A target mean nearest-neighbour distance among crystals that contain tantalum

The task is to find, among 13 crystals that contain tantalum, a crystal whose mean nearest-neighbour distance is 2.712 Å to within 0.030 Å. Candidates are computed one by one with PBEsol in SIESTA 5.4.2. For each candidate the mean atomic mass is known in advance, as shown in the following table.

| candidate | structure | mean atomic mass (u) |
|---|---|---|
| TaNi2 | I4/mmm | 99.4 |
| Ta4Nb4SiCN4 | C222 | 85.1 |
| TaNb3C4 | Pm-3m | 63.5 |
| TiTaW2Si4 | Pmm2 | 88.6 |
| TaB2 | P6_3/mmc | 67.5 |
| SrLaTaZnO6 | F-43m | 56.9 |
| TaH2 | fluorite | 61.0 |
| TaMo7 | P4/mmm | 106.6 |
| TaNbP2 | Imm2 | 84.0 |
| TaHgS2 | R-3m | 111.4 |
| HfTa2WC4 | R3m | 96.5 |
| CaLi4Ta4PbO14 | Cmmm | 51.0 |
| TiTa2NbC4 | C2/m | 68.8 |

We choose with a rule drawn from earlier results for crystals that contain tantalum: a higher mean atomic mass mostly means a larger mean nearest-neighbour distance.

We start with TiTaW2Si4, whose mean nearest-neighbour distance comes out as 2.565 Å. The result lies below the target. We therefore move to HfTa2WC4, with a higher mean atomic mass of 96.5 u, and obtain 2.218 Å. The result for HfTa2WC4 runs against the guide and away from the target, which shows that the mean atomic mass alone does not settle the matter. The search continues. To bring the value up, we pick TaMo7, whose mean atomic mass of 106.6 u is higher. This yields 2.725 Å. So this crystal is the answer, matching 2.712 Å closely enough.